Using LDA in SIESTA, we calculate the uniaxial stress of GaP (zinc blende) at several settings of the strain along [110] under uniaxial stress, looking for the one that gives 1.296 GPa within 0.300 GPa. Runs are available at -2, -1, +1 and +2 % and at no other settings.

A first calculation at +2 % yields 2.718 GPa.

Our current value is too high. Because more stretching needs more tensile stress, the next run uses +1 %, and the result is 1.393 GPa.

We are now close enough to the target of 1.296 GPa, and the search is complete after two runs.